At which pressure does the density of Sr2CaWO6 (Fm-3m) reach 6.16 g/cm³, within 0.02 g/cm³? This is answered by calculations with PET-MAD-S 1.6+D3(BJ) in UPET. Calculations are available only at the following settings: 0, 2, 4, 6 and 8 GPa.

The first run, at 4 GPa, gives 6.07 g/cm³.

The present result is too low, and pressure raises the density. This points to 6 GPa as the next setting. There the value comes out at 6.15 g/cm³. The result lies close enough to the target of 6.16 g/cm³, and the search stops after two runs.